**Finding the biaxial strain in the (111) plane that gives BP (zinc blende) a chosen band gap**

We want the biaxial strain in the (111) plane at which BP (zinc blende) has a band gap of 0.983 eV, within 0.030 eV. To find it, runs are made with PBEsol in GPAW. Runs are possible at -4.5, -3, -1.5 and 0 % and at no other settings.

We begin at 0 %, which gives 1.118 eV. With the first setting already at the limit of the range and its result too high, every remaining candidate lies on one side. Next in line is −3 %, with a result of 0.800 eV. A linear estimate from the last two runs puts the target at roughly −1.3 %. We therefore run at −1.5 %, the closest available setting, and obtain 0.995 eV. The result falls within the tolerance, so no further runs are needed. In all, three runs were made.